We look for the pressure that brings the mean nearest-neighbour distance of Ir (fcc) to 2.7019 Å, within 0.0008 Å, using PET-OMAD-S calculations in UPET. Only the settings 0, 2.5, 5 and 7.5 GPa are available for runs.

The first run, at 0 GPa, gives 2.7075 Å. So far the value is too high, and pressure usually brings the atoms closer together. Hence the next run uses 2.5 GPa. Result: 2.7019 Å. This matches the target of 2.7019 Å within the tolerance, so the search ends after two runs.